Tuning the volume per atom of Al6Cu2Ir (P2/m) by pressure

For Al6Cu2Ir (P2/m), the pressure is sought at which the volume per atom equals 14.658 Å³ to within 0.080 Å³. The runs are done with r2SCAN in VASP. The available settings are limited to 0, 4, 8, 12 and 16 GPa.

At 0 GPa, the first result is 16.345 Å³. It is known that pressure lowers the volume per atom. The value so far being too high, 8 GPa was chosen next and gave 15.385 Å³. Continuing in the same direction, the next run at 12 GPa gives 14.999 Å³. A linear estimate from the last two results puts the target near 15.5 GPa. The closest setting is 16 GPa, which gives 14.657 Å³. This lies within the tolerance of the target, so the search ends.